Search among crystals of space group Imm2 that contain arsenic for a given lattice thermal conductivity at 300 K

Which of 12 crystals of space group Imm2 that contain arsenic has a lattice thermal conductivity at 300 K of 8 W/(m K) within 1 W/(m K)? Lattice thermal conductivity at 300 K is calculated one candidate at a time with PBEsol in the unnamed code. Below are the transverse speeds of sound of all candidates, as calculated earlier.

```
candidate	transverse speed of sound (km/s)
Ga2In3As5	2.4
In5As4P	2.2
Ga5AsP4	3.4
In5AsP4	2.5
Ga5SbAs4	2.7
Al5Sb3As2	2.8
In5Sb3As2	2.0
In5SbAs4	2.1
AlGa2Sb2As	2.6
Al5As4P	3.4
AlGaInAs3	2.7
In5Sb2As3	2.1
```

Among crystals of space group Imm2 that contain arsenic, those with a higher transverse speed of sound have mostly had a higher lattice thermal conductivity at 300 K in earlier results, which guides the search.

Ga2In3As5 first. Its lattice thermal conductivity at 300 K comes out as 13 W/(m K). The value is above the target, so the next candidate has a lower transverse speed of sound. This is In5As4P (2.2 km/s), which gives 21 W/(m K). For In5As4P the value went the wrong way, so transverse speed of sound is not the only factor. Continuing. To bring the value down, we take In5Sb3As2, which has a lower transverse speed of sound (2.0 km/s). This gives 9 W/(m K). This crystal is the one looked for, and the search ends here.